**The strain along the line at right angles to a shortest lattice vector under uniaxial stress that gives InS (single layer) a chosen minimum direct gap**

The search varies the strain along the line at right angles to a shortest lattice vector under uniaxial stress until the minimum direct gap of InS (single layer) matches 1.992 eV within 0.009 eV, using PBEsol in GPAW. Runs are possible at -1.5, -0.75, 0, +0.75 and +1.5 % only.

The search begins at 0 %, which yields 2.035 eV. The result lies above the target. A second run at −0.75 % shows the direction and gives 2.082 eV. A linear estimate from the last two runs puts the target near +0.69 %. The run at +0.75 %, the closest setting available, gives 1.986 eV. With this result inside the tolerance, the search concludes after three runs.